# Locating a target formation energy among crystals of space group R-3m

Calculations with LDA in Quantum ESPRESSO, one candidate at a time, are to find which of 11 crystals of space group R-3m has a formation energy of −1.974 eV/atom within 0.070 eV/atom.

For all candidates, the mean atomic mass is known in advance:

\begin{tabular}{lr}
\hline
candidate & mean atomic mass (u) \\
\hline
TiMo & 72 \\
Ca2PBr & 48 \\
Ca2PCl & 37 \\
Ca2PI & 60 \\
ZrTaSi2 & 82 \\
TiTaC2 & 63 \\
NiPt & 127 \\
Sc4InN5 & 36 \\
NaICl2 & 55 \\
Pb4Te3Se & 161 \\
Li5Br2Cl3 & 30 \\
\hline
\end{tabular}

Since earlier results for crystals of space group R-3m mostly pair a higher mean atomic mass with a higher formation energy, the search is steered accordingly.

1. The calculation for Ca2PCl, taken first, yields −1.823 eV/atom.
2. Since the result is too high, Li5Br2Cl3 is taken next, with its lower mean atomic mass of 30 u. It gives −1.944 eV/atom.

The result meets the target of −1.974 eV/atom within the tolerance, so this is the crystal sought.